### Screening of crystals that contain magnesium for a target refractive index

Among 10 crystals that contain magnesium, one with a refractive index of 2.256, within 0.020, is sought. The refractive index is calculated for one candidate at a time at the r2SCAN level with the unnamed code. For each candidate, the minimum direct gap obtained in earlier calculations is summarised in the table below.

| candidate | structure | minimum direct gap (eV) |
|---|---|---|
| MgSnB2O6 | R-3 | 4.8 |
| MgSnO3 | R-3 | 3.7 |
| Mg3ZnO4 | Pm-3m | 4.3 |
| Mg2SiSnN4 | I-4 | 3.0 |
| RbMgF3 | cubic perovskite | 8.5 |
| Mg6TeSe5 | P3m1 | 2.3 |
| MgNb2O6 | C2/m | 4.4 |
| K2MgH4 | I4/mmm | 4.4 |
| Mg2TiO4 | spinel | 5.0 |
| MgCd5S6 | Cm | 1.9 |

For crystals that contain magnesium, it is known from earlier results that the refractive index is mostly lower where the minimum direct gap is larger. This relation is applied when candidates are chosen.

The first candidate, RbMgF3, yields a refractive index of 1.465.

A smaller minimum direct gap is sought next because the value is too low, and Mg6TeSe5, with a minimum direct gap of 2.3 eV, gives 2.096.

The result lies below the target, and the next candidate is therefore MgCd5S6, whose minimum direct gap is smaller at 1.9 eV. A value of 2.262 is obtained.

This result is within the tolerance, so this crystal was identified as the one sought.